The goal is a crystal with an ionisation energy of 5.28 eV. A deviation of up to 0.04 eV is accepted. There are 8 films that contain aluminium to choose from. We calculate them one by one with vdW-DF-C09 in SIESTA. The geometries come from an earlier relaxation with PBE. The table below gives the band gap of every candidate. These values come from earlier calculations.

\begin{tabular}{lrrr}
\hline
candidate & crystal structure & film & band gap (eV) \\
\hline
AlWN2(11-20) & P3m1 & 6.0 Å & 0.34 \\
AlAs(110) & zinc blende & 12.2 Å & 1.05 \\
AlInSbAs(11-20) & P3m1 & 19.7 Å & 0.40 \\
Al2AsP(11-20) & P3m1 & 9.9 Å & 1.69 \\
Al3AsP2(100) & I-4m2 & 3.9 Å & 2.09 \\
AlFeF5(100) & Immm & 3.6 Å & 0.32 \\
Sc3Al2N5(100) & C2/m & 13.9 Å & 0.91 \\
AlGa2As3(100) & Imm2 & 10.2 Å & 0.88 \\
\hline
\end{tabular}

In earlier results for films that contain aluminium, the band gap and the ionisation energy mostly rise together. A larger band gap thus points to a higher ionisation energy. This guides the choice.

For AlGa2As3(100), the first candidate, the ionisation energy is 5.04 eV. This lies below the target. We therefore try AlAs(110), whose band gap is larger, at 1.05 eV. Its result is 5.29 eV. This is the crystal that was sought.